### Finding the strain along [010] under uniaxial stress that gives TiO2 (Pbca) the wanted density

For TiO2 (Pbca), I look for the strain along [010] under uniaxial stress that brings the density to 4.078 g/cm³, with a tolerance of 0.005 g/cm³. Each run is a rigid-ion Morse calculation in LAMMPS. I can only run the calculation at the following settings: -3, -1.5, 0, +1.5 and +3 %.

A run at 0 % comes first, and it yields 4.089 g/cm³. My result is too high at this point. Since stretching a crystal usually lowers its density, the next setting should be +1.5 %. It gives 4.063 g/cm³. Between the neighbouring settings 0 % and +1.5 % the result passes 4.078 g/cm³, but neither of them comes within the tolerance. Of the two, 0 % is closer, giving 4.089 g/cm³. If I draw a straight line between them, it meets the target at roughly +0.6 %.